Among 12 crystals that contain lithium, which one has an elastic constant C13 equal to 74 GPa, to within 3 GPa? We answer this by calculating the elastic constant C13 of candidates in turn, using PBE in VASP. For each candidate the mean nearest-neighbour distance has been calculated before, and the values are listed in the table.

```
candidate   structure  mean nearest-neighbour distance (Å)
Li2NbAsO6         R-3                                1.899
Li4PbSe2I2     P4/mmm                                2.700
LiAgO          P4/mmm                                2.099
BaLiPdH3     P6_3/mmc                                2.040
SrLiN        P4_2/mmc                                2.193
NaLiTa2O6          R3                                2.001
LiAgCl2        P4/mmm                                2.733
LiTa2AgO6          R3                                2.009
BaLi4N2      I4_1/amd                                2.111
CsLiBrCl       P4/nmm                                2.723
Li2CdSiTe4        I-4                                2.647
LiCuCl2          P3m1                                2.356
```

In earlier results for crystals that contain lithium, those with a larger mean nearest-neighbour distance have mostly had a lower elastic constant C13, so we choose candidates with this in mind. We begin with Li2CdSiTe4, and its elastic constant C13 is found to be 22 GPa. The result is below the target. The next candidate should have a smaller mean nearest-neighbour distance, and LiTa2AgO6, at 2.009 Å, gives 73 GPa. So this is the crystal we were seeking, and no further candidates need be examined.